# On the choice of share of S replaced by Se for a given mean nearest-neighbour distance of ZrTiS6 (Pm)

At what share of S replaced by Se does ZrTiS6 (Pm) attain a mean nearest-neighbour distance of 2.4973 Å, to within 0.0100 Å? Calculations with r2SCAN+D3(BJ) in the unnamed code are used to answer this. Within this study, a crystal can be evaluated at 0, 33.3, 50, 83.3 and 100 % only.

Starting at 83.3 %, one obtains 2.4516 Å. The value is too low. Since one run alone does not indicate the direction, a further calculation is performed at 100 %. It yields 2.4967 Å. With this result inside the tolerance, the search is complete after two runs.